**Finding the share of Ga replaced by Al at which Ga8As7P (Cm) attains a chosen density**

Using r2SCAN in GPAW, I searched for the share of Ga replaced by Al at which the calculated density of Ga8As7P (Cm) equals 5.1 g/cm³ to within 0.1 g/cm³. Calculations can be carried out only at the following settings: 0, 25, 62.5, 75 and 100 %.

I started the search at 25 %, which gave 4.7 g/cm³. With the result below the target and no direction yet known, I tried 0 % next, which gave 5.1 g/cm³. With 5.1 g/cm³ at 0 %, the target of 5.1 g/cm³ is met after two runs in total.